The aim is to find, among 17 crystals of four elements, a crystal whose formation energy is −0.731 eV/atom to within 0.080 eV/atom. The formation energy was computed with r2SCAN+rVV10 in the unnamed plane-wave code, one candidate at a time.

For each candidate, the volume per atom is already known from earlier calculations, as listed below.

```json
[
  {"candidate": "Y2Bi2SbCl (P3m1)", "volume per atom (Å³)": 31.915},
  {"candidate": "CaTi2SnO6 (P4mm)", "volume per atom (Å³)": 12.330},
  {"candidate": "AlGa3In2Sb6 (P3m1)", "volume per atom (Å³)": 30.648},
  {"candidate": "CoMoTeO6 (P2_12_12)", "volume per atom (Å³)": 12.768},
  {"candidate": "GeSnCO (P3m1)", "volume per atom (Å³)": 15.242},
  {"candidate": "Nb4WCN4 (R3m)", "volume per atom (Å³)": 10.698},
  {"candidate": "Sn4Te2SeS (Pm)", "volume per atom (Å³)": 29.392},
  {"candidate": "NaCNO (Cm)", "volume per atom (Å³)": 13.389},
  {"candidate": "LaTa2AlS8 (Cm)", "volume per atom (Å³)": 23.421},
  {"candidate": "MgTiGe2O5 (P3m1)", "volume per atom (Å³)": 14.069},
  {"candidate": "Mo2TeSeS2 (R3m)", "volume per atom (Å³)": 20.344},
  {"candidate": "Al2In4Sb5P (P3m1)", "volume per atom (Å³)": 31.180},
  {"candidate": "Ti2MnSe2S4 (P3m1)", "volume per atom (Å³)": 19.863},
  {"candidate": "ZrSn2Pb3O9 (Pmm2)", "volume per atom (Å³)": 13.882},
  {"candidate": "Hf2GeN2O3 (Cmc2_1)", "volume per atom (Å³)": 13.054},
  {"candidate": "ReW3Te4Se4 (P3m1)", "volume per atom (Å³)": 23.143},
  {"candidate": "Mg2Zn3CdO6 (R3)", "volume per atom (Å³)": 12.338}
]
```

Earlier results for crystals of four elements show that those with a larger volume per atom mostly have a higher formation energy. We use this to guide the choice of candidates.

The search begins with Ti2MnSe2S4. Its formation energy is −1.266 eV/atom. The result falls short of the target, which points to a crystal with a larger volume per atom. For ReW3Te4Se4, with 23.143 Å³, the value is −0.223 eV/atom. A straight line through the last two results puts the target at a volume per atom of about 21.545 Å³. Of the candidates left, Mo2TeSeS2 comes nearest (20.344 Å³), and it gives −0.757 eV/atom. This crystal satisfies the target of −0.731 eV/atom, which ends the search.